Tuning of Ta3NbO10 (Pm) toward a target minimum direct gap by means of the strain along [001] under uniaxial stress

Runs at different values of the strain along [001] under uniaxial stress were performed with PBE in CP2K in order to bring the minimum direct gap of Ta3NbO10 (Pm) to 2.592 eV, within 0.004 eV. The settings accessible to the calculations are restricted to 0, +0.5, +1 and +1.5 %.

The search is started at 0 %, which yields 2.568 eV. A value that was too low was obtained at the extreme setting used first, so that only one side of the range was left to be searched. The calculation with +0.5 % gave 2.572 eV.

The target has not yet been reached in the direction taken, and the search is continued at +1 %, where 2.590 eV is obtained. The result therefore agrees with the target of 2.592 eV within the tolerance, so no further runs were made. In total, three runs were required.